The aim is to find the biaxial strain in its plane at which the band gap of ZrPbBr6 (single layer) reaches 3.11 eV, within 0.01 eV. Calculations with rSCAN in GPAW 26.7.0 are used to answer this. The geometries of the crystals come from an earlier relaxation with r2SCAN. Only the settings -3, -1.5, 0, +1.5 and +3 % were available for the runs.

A first calculation at 0 % returns 3.04 eV. As the result is too low and the direction of change is not yet known, we try +1.5 % next and obtain 3.09 eV.

The last step brought the value closer but not far enough, so +3 % is tried next, with a result of 3.12 eV. The result lies within the tolerance, and the search is complete after three runs. If one interpolates between the runs, 3.11 eV is obtained exactly at approximately +2.50 %.